This entry tracks a search over biaxial strain in the (110) plane for SrNbO3 (cubic perovskite). The target is a density of 5.530 g/cm³ within 0.008 g/cm³, and each run uses PET-OMat-S in UPET 0.3.1. Available settings for the runs: -1.5, -0.75, 0, +0.75 and +1.5 %, and no others.

Run 1, at 0 %, comes out at 5.549 g/cm³.
With the value too high and the fact that stretching a crystal usually lowers its density, +0.75 % is the next setting to run. It yields 5.507 g/cm³.
Closing this search with no hit. Best result is 5.549 g/cm³ from 0 %. The target, 5.530 g/cm³, falls between the results for the adjacent settings 0 % and +0.75 %, and a straight line between them would reach it near +0.34 %.